Let's search 13 crystals of space group I-4 for one whose effective electron mass comes to 0.552 mₑ, within 0.010 mₑ, calculating one candidate at a time with r2SCAN in the unnamed code. We can write down the minimum direct gap for each candidate, since earlier calculations already give it:

```
candidate	minimum direct gap (eV)
BPO4	8.5
ZnAg2SiSe4	1.4
Ca2SiGeN4	4.3
Li2GaInS4	3.1
LiAgB2S4	2.8
GaAgSnS4	2.0
Ga2CuAuS4	0.8
Mg2SiGeN4	4.2
Zn4BeSe5	2.4
AlGaHgSe4	1.8
LiAl2AgS4	3.5
MgBeSi2As4	1.5
NaGaSnS4	2.9
```

Earlier results for crystals of space group I-4 show that those with a larger minimum direct gap mostly have a larger effective electron mass, so we use that to choose.

Starting with AlGaHgSe4, we get an effective electron mass of 0.176 mₑ.

Below the target. Next is Ca2SiGeN4, whose minimum direct gap is larger at 4.3 eV, giving 0.360 mₑ.

This undershoots. The search turns to BPO4, whose minimum direct gap is larger at 8.5 eV. The result is 0.556 mₑ.

That matches 0.552 mₑ, so the search ends here after three runs.